The search runs over 12 crystals that contain oxygen. The target density is 1.76 g/cm³, within 0.20 g/cm³. One candidate at a time gets a SevenNet-0 calculation in SevenNet.

Before any run, we have the mean atomic mass of each candidate. It is listed below.

| candidate | mean atomic mass (u) |
|---|---|
| Lu2Ti2O7 (Fd-3m) | 50.7 |
| BaCaHf2O6 (Amm2) | 63.0 |
| LaLuSc2O6 (P-3m1) | 50.0 |
| Li3Ni3TeO8 (R-3m) | 30.2 |
| ScBi3Se2O4 (Amm2) | 89.4 |
| KScNb2O6 (P4/mmm) | 36.6 |
| AuPbO2 (P6_3/mmc) | 109.0 |
| Hf2TiNbO8 (Pmmm) | 52.1 |
| FeSnBi2O6 (Cm) | 68.9 |
| Ti2SiGeO8 (I-4m2) | 27.0 |
| SiO2 (C2) | 20.0 |
| Li2Ga2TeO3 (C2) | 41.1 |

Among crystals that contain oxygen, earlier results link the two properties. A higher mean atomic mass mostly comes with a higher density. That guides the next choice.

The first candidate is Ti2SiGeO8. Its density comes out at 4.31 g/cm³.

The result is too high, so the next mean atomic mass should be lower. SiO2 has 20.0 u. It gives 1.90 g/cm³.

This is close enough to 1.76 g/cm³. So this crystal is the one we wanted.